**Fermi velocity across crystals of space group Pmmm: a screening study**

Using PBEsol in VASP, candidates from 12 crystals of space group Pmmm are calculated one after another to find a Fermi velocity of 3.13 ×10⁵ m/s, within 0.10 ×10⁵ m/s.

Earlier calculations give the volume per atom of each candidate, as listed below.

| candidate | volume per atom (Å³) |
|---|---|
| HfTaSi2 | 16.2 |
| CoCuAgSn | 14.5 |
| CoAg3 | 15.2 |
| CoAgPtRu | 14.0 |
| NiCuRu2 | 12.2 |
| Mn2NiPt | 13.2 |
| Ru3W | 14.0 |
| ZrTaSi2 | 16.4 |
| TaW2Mo | 16.0 |
| TiAlCoRh | 13.0 |
| Co3Ag | 12.1 |
| MnInNiRh | 14.2 |

Earlier results for crystals of space group Pmmm show that those with a larger volume per atom mostly have a higher Fermi velocity, and this guides the choice.

The search opens with MnInNiRh, which gives 4.43 ×10⁵ m/s.

Since the result is above the target, the next candidate has a smaller volume per atom. The choice is TiAlCoRh (13.0 Å³), which gives 2.90 ×10⁵ m/s.

Drawing a straight line through the two latest results gives a volume per atom of about 13.2 Å³. Among the remaining crystals, Mn2NiPt (13.2 Å³) is nearest, with a result of 4.01 ×10⁵ m/s.

After three runs, the screen ends without a match. Going by the results so far and the rule that guided the search, the wanted crystal should have a volume per atom between 13.0 Å³ and 13.2 Å³, yet none of the untried candidates falls in that range. The closest result was that of TiAlCoRh, with 2.90 ×10⁵ m/s.